Searching among crystals that contain aluminium for a crystal with a given formation energy

Here I look among 12 crystals that contain aluminium for one with a formation energy of −0.7314 eV/atom within 0.0200 eV/atom, calculating each candidate in turn with PBE in CP2K. From earlier calculations, the candidates have the following mean nearest-neighbour distances.

| candidate | mean nearest-neighbour distance (Å) |
|---|---|
| Al4SbP2N (Pmm2) | 2.1984 |
| AlIn3Sb2As2 (Fmm2) | 2.6430 |
| Ti3Nb3Al2C4 (P3m1) | 2.2632 |
| ScMn4Al8 (I4/mmm) | 2.5518 |
| AlWCN (P3m1) | 1.9648 |
| AlGa3InN5 (Imm2) | 1.9825 |
| Al4GaAs5 (R3m) | 2.4853 |
| AlInSbP (P3m1) | 2.5188 |
| Ta3Nb3Al2 (Pmm2) | 2.6394 |
| Al2AsN (Pmn2_1) | 2.0444 |
| Ga3AlN4 (Cm) | 1.9399 |
| Sc2AlGa2N5 (I-4m2) | 2.0004 |

I choose using a trend from earlier results for crystals that contain aluminium: where the mean nearest-neighbour distance is larger, the formation energy is mostly higher as well. My first choice is Al4GaAs5, which gives −0.4711 eV/atom. The value is too high, so the next candidate is Ti3Nb3Al2C4, with a smaller mean nearest-neighbour distance of 2.2632 Å. It yields −0.7368 eV/atom. This crystal is the answer, and I need no further candidates.